**Minimum direct gap screening across crystals of space group P3m1 that contain germanium**

This section searches 8 crystals of space group P3m1 that contain germanium for one with a minimum direct gap of 1.03 eV to within 0.05 eV, calculating the minimum direct gap of each candidate in turn with rSCAN in GPAW 26.7.0. The crystal structures were relaxed beforehand with r2SCAN. For all candidates the mean atomic mass is available in advance, as listed below.

```
candidate  mean atomic mass (u)
Si3Ge                      39.2
BaGaGeH                    70.2
Ge3TeSeS                   76.1
Si5Ge                      35.5
Si4GeSn                    50.6
SiGe2                      57.8
SrGaGeH                    57.7
GeC5                       22.1
```

Among crystals of space group P3m1 that contain germanium, a higher mean atomic mass mostly goes with a smaller minimum direct gap, according to earlier results. The choice of the next candidate follows this trend.

Si4GeSn is taken first. Result: 0.58 eV.

Below target, so the next choice is Si3Ge, with a lower mean atomic mass of 39.2 u. It yields 1.00 eV.

With a deviation from 1.03 eV inside the tolerance, this crystal is the one sought.